### A target elastic constant C12 among crystals that contain indium

Which of 9 crystals that contain indium has an elastic constant C12 of 138.8 GPa, within 5.0 GPa? The elastic constant C12 is calculated with MACE-MPA-0 in MACE 0.3.16 for one candidate at a time.

For each candidate, the formation energy is known from earlier calculations and is given below.

```
candidate    structure  formation energy (eV/atom)
Al3In3As2N4       P3m1                      -0.284
Hf2InCuO6           R3                      -2.605
Sc2Al3InN6        P3m1                      -1.197
YSc2InN4        I4/mmm                      -1.282
Al3GaIn4P8        P3m1                      -0.378
InBSb2             R3m                       0.374
AlGaIn2O6        P-6m2                      -2.151
Ba2NdIn        Heusler                       0.016
GaInO3             R3m                      -1.457
```

For crystals that contain indium, earlier results indicate that the formation energy and the elastic constant C12 mostly move in opposite directions: a higher formation energy tends to accompany a smaller value of elastic constant C12. The choice of candidates follows this. Starting with Ba2NdIn, the elastic constant C12 is found to be 23.4 GPa. Too low a value calls for a lower formation energy, so Hf2InCuO6 (-2.605 eV/atom) follows. It gives 145.3 GPa. A straight line through the last two results places the target at a formation energy of about -2.465 eV/atom. Of the remaining candidates, AlGaIn2O6 comes closest with -2.151 eV/atom, and it gives 135.4 GPa. The crystal therefore meets the requirement, and no further candidate is examined.